To identify which of 10 crystals of two elements reaches a band gap of 2.10 eV, within 0.20 eV, the candidates are calculated in turn with HSE06+D3(BJ) in VASP. The crystal structures had been relaxed beforehand with PBE. The mean atomic mass of each candidate is already known and is listed below.

| candidate | mean atomic mass (u) |
|---|---|
| NaCl (rock salt) | 29 |
| SrSe (rock salt) | 83 |
| Li3Bi (P6_3/mmc) | 57 |
| Ge3N4 (P6_3/m) | 39 |
| AlP (zinc blende) | 29 |
| GaP (zinc blende) | 50 |
| CuBr (zinc blende) | 72 |
| SiO2 (Fd-3m) | 20 |
| CaSe (rock salt) | 60 |
| InP (zinc blende) | 73 |

Earlier results for crystals of two elements show that a higher mean atomic mass mostly goes with a smaller band gap. This is used to guide the choice.

InP is calculated first and yields 1.22 eV. The result falls short of the target, and a candidate with a lower mean atomic mass is therefore chosen, namely CaSe (60 u). It yields 3.07 eV. A mean atomic mass of about 67 u is estimated for the target by a straight line through the last two points. CuBr, with 72 u, comes nearest and yields 2.13 eV. This crystal matches the target of 2.10 eV, and the search is stopped.